Selecting from crystals that contain zinc by band gap

We seek, among 9 crystals that contain zinc, a crystal whose band gap is 1.91 eV to within 0.10 eV. Each candidate is calculated in turn using G0W0@PBE in VASP. The geometries used here come from an earlier relaxation with LDA.

The mean atomic mass is already known for each candidate:

| candidate | structure | mean atomic mass (u) |
|---|---|---|
| MgZnSi2O6 | R3 | 24.2 |
| ZnCdTe2 | P-4m2 | 108.2 |
| ZnS | zinc blende | 48.7 |
| ZnCdSeS | P3m1 | 72.2 |
| MgZnSn2O6 | R3 | 42.3 |
| ZnSe | zinc blende | 72.2 |
| MgZnGe2O6 | R3 | 33.1 |
| MgZnO2 | P-4m2 | 30.4 |
| Zn3CdSe3S | R3m | 72.2 |

For crystals that contain zinc, earlier results indicate that the band gap is mostly smaller where the mean atomic mass is higher. The choice of candidates follows this trend. The first run concerns MgZnO2 and gives 3.92 eV. This result is too high. A crystal with a higher mean atomic mass is tried next. That is ZnS, with a mean atomic mass of 48.7 u. It gives 3.40 eV. A straight line through the last two results puts the target at a mean atomic mass of about 101.1 u. Of the remaining candidates, ZnCdTe2 comes nearest (108.2 u). It gives 1.91 eV. The condition is satisfied, and the search is complete after three runs.